Which biaxial strain in the (010) plane gives RuWO4 (Cmmm) a density of 9.007 g/cm³, within 0.030 g/cm³? To find out, we ran PBE calculations in CP2K 2026.2 at several settings. We were able to run the calculations at -2, -1, 0, +1 and +2 %, and at no other settings.

The first run, at -1 %, gives 8.853 g/cm³.

Because stretching a crystal usually lowers its density, a result that is too low tells us which side of the range to try next. We therefore choose -2 % and obtain 9.000 g/cm³. This is within the tolerance of the target, so the search ends here.